The aim is to find the share of Te replaced by Se at which the density of Te (Pm-3m) reaches 6.798 g/cm³, to within 0.040 g/cm³. This is answered with PET-OMAD-S calculations in UPET. It should be borne in mind that the workflow permits runs at 0, 37.5, 50, 75 and 100 % alone.

Run one is made at 50 % and gives 6.536 g/cm³. That is too low, but which way to go is not yet known from one run. A trial at 0 % gives 6.809 g/cm³. That lies within tolerance of the target of 6.798 g/cm³, and the search stops after two runs. By interpolation between the calculated points, the value would equal 6.798 g/cm³ at roughly 2.0 %.